The question is which of 10 crystals of space group C2/m reaches a shear modulus of 54.03 GPa within 5.00 GPa. Calculations with PET-OMat-S in UPET address one candidate at a time. Earlier calculations give the following values of volume per atom for the candidates.

```
candidate,volume per atom (Å³)
NbV2IrO8,11.021
HfTi2Nb3C6,11.222
W6C5,11.044
Al6Sn,18.598
TiW4,16.104
V2Co3Cu3,11.532
FeReB8,7.891
Zr2Hf3C5,12.740
In2NiCu,18.190
Nb5C2N3,11.277
```

For crystals of space group C2/m, earlier results indicate that shear moduli mostly fall as volumes per atom rise. Candidates are chosen accordingly.

1. Starting with W6C5, the calculation gives 172.95 GPa.
2. Above target. In2NiCu, whose volume per atom is larger at 18.190 Å³, gives 36.26 GPa.
3. A straight line through the last two results puts the target at a volume per atom of about 17.261 Å³. Nearest among those left: TiW4 (16.104 Å³), giving 89.94 GPa.

No remaining candidate has a volume per atom between 16.104 Å³ and 18.190 Å³, the range implied by the results so far and by the search rule. The search therefore ends without a match. Closest value: 36.26 GPa, for In2NiCu.